This example asks at which volume per atom the pressure of Zr (Pm-3m) equals 15 GPa, to within 1 GPa. We answer it by calculations in the unnamed plane-wave code with LDA. Calculations are available only at the following settings: 19.798, 21.797, 22.705, 23.614 and 24.522 Å³.

The search begins at 24.522 Å³, where the result is -5 GPa. The value so far is too low. Since a smaller volume means a higher pressure, the next setting should lie on the side this indicates, so we try 23.614 Å³. It gives -2 GPa. From a straight line through the two most recent results, the target lies at about 18.47 Å³. So the next run is at 19.798 Å³, the nearest available setting. It gives 15 GPa. That is close enough to 15 GPa, and the search stops after three runs.